# Tuning the mean nearest-neighbour distance of Al3As2P (P3m1) by strain along [11-20] under uniaxial stress

The mean nearest-neighbour distance of Al3As2P (P3m1) is to be brought to 2.4225 Å, within 0.0006 Å, by choosing the strain along [11-20] under uniaxial stress. The calculations use MACE with MACE-MPA-0. Calculations can be done at -3, -2, -1 and 0 % and at no other setting.

A first calculation at 0 % yields 2.4266 Å.

It is known that stretching a crystal usually moves its atoms apart. With the current value too high, the search continues at -2 %, which yields 2.4190 Å.

A straight line through the last two runs reaches the target at about -1.1 %. The nearest setting available is -1 %, which gives 2.4227 Å.

The result lies close enough to 2.4225 Å, so the search stops after three runs.